The task is to find the pressure at which the longitudinal speed of sound of K2Te (antifluorite) reaches 3.279 km/s, within 0.020 km/s. This is answered by calculations with PBEsol in Quantum ESPRESSO 7.5. Runs are possible at 0, 1.5, 3 and 4.5 GPa, and at no intermediate or other setting.

The first run, at 0 GPa, gives 3.022 km/s. The first run, at the extreme setting, gave a value that was too low, which leaves only one direction open. The run at 1.5 GPa comes next and yields 3.281 km/s. The result agrees with the target of 3.279 km/s within the tolerance, so the search is complete after two runs. By interpolation between the runs, a value of exactly 3.279 km/s corresponds to about 1.49 GPa.